Using PBEsol in VASP, I looked for the pressure at which the Fermi velocity of NbMoN2 (P3m1) equals 3.04 ×10⁵ m/s to within 0.01 ×10⁵ m/s. The settings available to me were limited to 0, 4, 8 and 12 GPa.

I began with 0 GPa, which gives 3.18 ×10⁵ m/s. At the edge of the available range, the first setting gives a value above the target. The search is thus restricted to one side. Setting 8 GPa is tried next and yields 3.09 ×10⁵ m/s. Drawing a straight line through the last two results, I expect the target near 12.4 GPa. I ran the closest available setting, 12 GPa, and got 3.04 ×10⁵ m/s. Since this is within the tolerance, there was no need for another run.

I have gathered all of these runs in the table that follows, listed in the order I ran them.

| pressure (GPa) | mean Fermi velocity (×10⁵ m/s) |
|---|---|
| 0 | 3.18 |
| 8 | 3.09 |
| 12 | 3.04 |